**Share of Al replaced by Ga as a means of adjusting the mean nearest-neighbour distance of AlN (rock salt)**

Calculations with CHGNet 0.3.0 in the chgnet package were used to find the share of Al replaced by Ga at which AlN (rock salt) has a mean nearest-neighbour distance of 2.074 Å, within 0.005 Å. Runs can be performed at 0, 25, 50, 75 and 100 %, and at no other setting.

The first run, at 25 %, gave 2.064 Å. The value was too low, but one run cannot show the direction. We therefore ran a second calculation at 75 % and obtained 2.120 Å. With the target between the results at 25 % and 75 %, the next run was placed at 50 %. It yielded 2.076 Å. This meets the tolerance. In total, the search required three runs.